Matching a wanted minimum direct gap among crystals of space group Cm that contain nitrogen

Using PBE in CP2K 2026.2, we calculate the minimum direct gap of 10 crystals of space group Cm that contain nitrogen one by one until one reaches 0.7 eV within 0.1 eV. Structures come from an earlier relaxation with PBEsol. The candidates and their known mean atomic masses are listed below.

```
candidate	mean atomic mass (u)
HfSi2GeSn2N8	46.91
YScIn2N4	52.44
CaInTlN2	77.46
YSc2InN4	43.71
ScGa5N6	39.80
CaAlTlN2	59.89
YAl4GaN6	29.22
ScInBN3	35.43
CaGaTlN2	68.44
ScB3N4	16.68
```

Earlier results for crystals of space group Cm that contain nitrogen show that those with a higher mean atomic mass mostly have a smaller minimum direct gap. This guides the choice.

1. The first candidate is ScGa5N6, with a minimum direct gap of 2.2 eV.
2. Too high. We move to a higher mean atomic mass and take CaGaTlN2 (68.44 u), which gives 0.7 eV.

The target of 0.7 eV is met, and the search ends with this crystal.